Here we have 9 crystals of two elements. We want one whose minimum direct gap is 5.66 eV, give or take 0.20 eV. The runs use LDA in the unnamed plane-wave code, one candidate at a time. For each candidate, earlier calculations provide the formation energy. The following table collects them.

| candidate | structure | formation energy (eV/atom) |
|---|---|---|
| Si3Ge | P2/m | 0.01 |
| BN | wurtzite | -1.54 |
| MgTe | zinc blende | -0.84 |
| Si11Sn | R3 | 0.05 |
| SiGe3 | P3m1 | 0.01 |
| SiGe | zinc blende | 0.01 |
| Ta2O5 | I4/mmm | -2.95 |
| SiO2 | P4_12_12 | -3.11 |
| RuSi | P2_13 | -0.70 |

Earlier results for crystals of two elements show a pattern. Those with a higher formation energy mostly have a smaller minimum direct gap. We use this to choose the next candidate.

We start with Si3Ge. The result is 0.48 eV. Too low. We need a lower formation energy, so we take Ta2O5 (-2.95 eV/atom). It gives 1.59 eV. This is too low. So we pick a crystal with a lower formation energy: SiO2, with -3.11 eV/atom. It gives 5.55 eV. This is the crystal we want. It took three runs to find it.